Here we search 8 crystals of space group P-6m2 for one with a longitudinal speed of sound of 4.915 km/s, with a tolerance of 0.080 km/s. Each step is a PET-OMat-S calculation in UPET for a single candidate. Before starting, it helps to list what we already know: the mean atomic mass of every candidate.

| candidate | mean atomic mass (u) |
|---|---|
| Co2AgPd | 83.0 |
| Sc2Te2Se | 84.8 |
| MgTiIn2N4 | 44.7 |
| La2Zn2CoNi7 | 73.2 |
| TiNi6Si4 | 46.6 |
| Ge3Pb | 106.3 |
| Al3Cu12Sn | 60.1 |
| CoCuAg2 | 84.6 |

Among crystals of space group P-6m2, earlier results show that the longitudinal speed of sound is mostly lower when the mean atomic mass is higher. This guides our choice of candidate.

The first candidate is Co2AgPd, and its longitudinal speed of sound comes out as 4.686 km/s.

The result is below the target. Following the rule of thumb, we move to a lower mean atomic mass and choose Al3Cu12Sn (60.1 u), which gives 4.894 km/s.

This is within the tolerance of the target, so this crystal is the one we were looking for.